Search for the strain along [111] under uniaxial stress at which CdS (zinc blende) reaches a target volume per atom

Which strain along [111] under uniaxial stress gives CdS (zinc blende) a volume per atom of 25.298 Å³, within 0.020 Å³? This is determined with PET-OMat-S+D3(BJ) in UPET 0.3.1. Calculations can be run at 0, +1.2, +2.4 and +3.6 % only.

The search starts at 0 %, with a result of 25.191 Å³. The current value is too low. It is known that stretching a crystal usually gives it more volume. The next setting is therefore +1.2 %, giving 25.308 Å³. This meets the target within the tolerance. The search ends after two runs. Interpolation between the runs puts exactly 25.298 Å³ at about +1.10 %.